Among 11 point defects in crystals that contain silicon, we look for one with a substitution energy of 0.495 eV within 0.080 eV, calculating candidates one at a time with PBE in VASP 6.6.1. From earlier calculations, the candidates have the following changes in volume per atom.

| candidate | crystal structure | defect | change in volume (%) |
|---|---|---|---|
| Si4GeC3 | P-43m | Sn-doped, cell of 32 atoms | 2.6 |
| NaAlSi | Cmme | Cu-doped, −1% biaxial strain in the (110) plane, cell of 24 atoms | -0.2 |
| Si2N2O | Cmc2_1 | F-doped, cell of 30 atoms | 2.4 |
| MoSi2 | I4/mmm | Sb-doped, cell of 27 atoms | 2.8 |
| SiPbC2 | P-4m2 | Ge-doped, cell of 32 atoms | 1.0 |
| Be2SiGeAs4 | I-4 | Ga-doped, cell of 40 atoms | 0.4 |
| Si7Ge3 | Imm2 | Al-doped, cell of 30 atoms | 0.4 |
| TiSi2 | Fddd | Mn-doped, cell of 36 atoms | -1.7 |
| Si2SnC3 | Imm2 | P-doped, cell of 30 atoms | 3.5 |
| Si3Ge2 | Cm | Sb-doped, cell of 30 atoms | 1.9 |
| Si7Ge | Cm | Ga-doped, cell of 32 atoms | 0.0 |

Earlier results for point defects in crystals that contain silicon show that those with a larger change in volume per atom mostly have a higher substitution energy, which guides the choice. We start with Sb-doped Si3Ge2, whose substitution energy comes out as 1.032 eV. This is too high, so a crystal with a smaller change in volume per atom follows: Ge-doped SiPbC2 (1.0 %), which gives 1.050 eV. Contrary to the rule of thumb, the result moved away from the target with Ge-doped SiPbC2. Factors other than the change in volume per atom play a role, and we go on. Being too high, the result calls for a smaller change in volume per atom. Ga-doped Si7Ge, with 0.0 %, gives 0.469 eV. This result is within tolerance of the target, so this is the crystal sought.